**A target ionisation energy among films with (11-20) faces**

Calculations with PBEsol in GPAW are run on one candidate at a time to find which of 10 films with (11-20) faces has an ionisation energy of 8.434 eV, within 0.080 eV.

The following table lists the candidates together with their band gap, which earlier calculations had already provided.

```
candidate         crystal structure                     film  band gap (eV)
HgZnTe2(11-20)                 P3m1                    8.9 Å          1.343
Y2ScAlO6(11-20)                 R-3                    5.5 Å          3.715
Al5Sb3As2(11-20)                  –  11 Å, As at the surface          1.228
In3AsPN(11-20)                 P3m1                    8.0 Å          0.608
ZnSiCS(11-20)                   R3m                    9.9 Å          1.016
KBrF6(11-20)                    R-3                   11.3 Å          3.714
ZnSiSb2(11-20)                  R3m                    4.3 Å          0.709
CdSnO3(11-20)                   R-3                    8.2 Å          1.238
TaNbAg2O6(11-20)                R-3                   10.9 Å          1.722
AlIn2Sb3(11-20)                P3m1                    9.1 Å          0.752
```

In earlier results for films with (11-20) faces, a higher ionisation energy mostly appears together with a larger band gap, and the search used this relation to decide which candidates to calculate.

The search starts with CdSnO3(11-20), whose ionisation energy comes out at 6.895 eV. Since the value lies below the target, the search moves to a larger band gap and takes KBrF6(11-20) (3.714 eV), which yields 8.486 eV. This crystal is the one that was looked for, and the search stopped here.